### Looking for the biaxial strain in the (0001) plane that gives ZnS (wurtzite) the wanted mean nearest-neighbour distance

This search looks for the biaxial strain in the (0001) plane that brings the mean nearest-neighbour distance of ZnS (wurtzite) to 2.307 Å (tolerance 0.001 Å). Calculations use LDA in VASP 6.6.1. The available settings are limited to 0, +0.75, +1.5 and +2.25 %, and the answer must be sought among these.

First run at +0.75 %: 2.303 Å. The value so far is too low. Since stretching a crystal usually moves its atoms apart, the next run uses +1.5 %, which gives 2.307 Å. This falls within the tolerance of the target, and the search ends after two runs.